## Pressure and the lattice parameter b of ZrRu3N4 (Cmmm)

This section asks one question. What pressure gives ZrRu3N4 (Cmmm) a lattice parameter b of 8.5628 Å, within 0.0030 Å? Runs with MACE-MPA-0 in MACE 0.3.16 settle it. We can compute results at 0, 3, 6 and 12 GPa, and at no other setting.

First, a run at 0 GPa. It gives 8.5987 Å.

The current result is too high. Because pressure usually shortens the lattice parameters, the search turned to 3 GPa, which gave 8.5817 Å.

A linear estimate from the last two runs points to about 6.3 GPa. We run the closest setting, 6 GPa, and get 8.5639 Å.

The value falls within the tolerance. The search took three runs in all.